**Matching a required effective hole mass within crystals of space group R3m that contain phosphorus**

Of 9 crystals of space group R3m that contain phosphorus, which reaches an effective hole mass of 0.25 mₑ, within 0.01 mₑ? Calculations with LDA in SIESTA 5.4.2 answer this, one candidate at a time. Earlier calculations give the band gap for each candidate, as follows.

\begin{tabular}{lr}
\hline
candidate & band gap (eV) \\
\hline
ZnAlPS & 2.06 \\
Al3In2AsP4 & 1.26 \\
Ga4InAsP4 & 0.85 \\
Al5As3P2 & 1.27 \\
AlGaIn3P5 & 0.82 \\
Ga3In2P5 & 0.88 \\
Al2In3As3P2 & 0.67 \\
Al3In2As3P2 & 0.88 \\
Ga2In3AsP4 & 0.53 \\
\hline
\end{tabular}

Earlier results for crystals of space group R3m that contain phosphorus show that a larger band gap mostly goes with a larger effective hole mass. This guides the choice of candidates.

For Ga3In2P5, the first candidate, the effective hole mass is 0.18 mₑ. The result lies below the target, so Al5As3P2 is tried next, as its band gap is larger (1.27 eV). It gives 0.28 mₑ. Drawing a straight line through the two most recent results points to a band gap of roughly 1.15 eV. Among the candidates left, Al3In2AsP4 lies closest, at 1.26 eV, and its calculation returned 0.25 mₑ. This meets the target within the tolerance, so the search ends here with this crystal.